Target: a volume per atom of 22.9 Å³ (tolerance 0.1 Å³) for MoTe2 (P6_3/mmc), adjusted through the isotropic strain. Method: PBE+D3(BJ), the unnamed code. Calculations are available only at -3, -2.4, -1.8, -1.2, -0.6 and 0 %.

Starting at 0 %, the calculation gives 24.2 Å³. Because a stretched lattice has more volume per atom and the present value is too high, setting -0.6 % was taken next. It gave 23.7 Å³. The last two results, connected by a straight line, meet the target at about -1.56 %. At -1.8 %, the closest available setting, the result is 22.9 Å³. This is within the tolerance, and the search ends after three runs.